Which of the 12 crystals of space group Cc has a minimum optical phonon frequency of 37.1 cm⁻¹, within 2.0 cm⁻¹, is found by calculating candidates in turn with PET-MAD-S 1.6 in UPET 0.3.1. The candidates, with their known mean atomic mass:

```
candidate   mean atomic mass (u)
TiWO5                       44.5
InHgAsS3                    81.1
Si2Ge3Sn                    65.5
Si3Ge3N8                    29.6
SrLa2P2Cl2                  71.2
GaAuS3                      72.6
AlAuS3                      64.0
Si5GeP8                     32.9
BiSbTe3                    142.7
NaHgAsS3                    65.8
InAuSn3                    133.6
AlGaS3                      38.6
```

In earlier results for crystals of space group Cc, the mean atomic mass and the minimum optical phonon frequency mostly move in opposite directions: a higher mean atomic mass, a lower minimum optical phonon frequency. This trend guides the search among the candidates.

First candidate: BiSbTe3, with 30.0 cm⁻¹. Too low, so a lower mean atomic mass is chosen: InAuSn3, at 133.6 u. Result: 35.9 cm⁻¹. The tolerance is met, and the search ends with this crystal.